Question: for which biaxial strain in the (010) plane is the minimum direct gap of Cd4SiGeO8 (P2/m) equal to 0.780 eV, within 0.020 eV? I settle it with calculations at the PBEsol level in VASP. I can only carry out calculations at 0, +0.8, +1.6 and +2.4 % and at no other setting.

At +1.6 % I obtain 0.564 eV. This is too low, and one run does not tell me which way to go, so I try +2.4 %. It gives 0.449 eV. A straight line through the last two runs reaches the target at about +0.10 %. The nearest available setting is 0 %, which gives 0.788 eV. The run at 0 % gives 0.788 eV, which lies within the tolerance. So the answer is 0 %, found in three runs.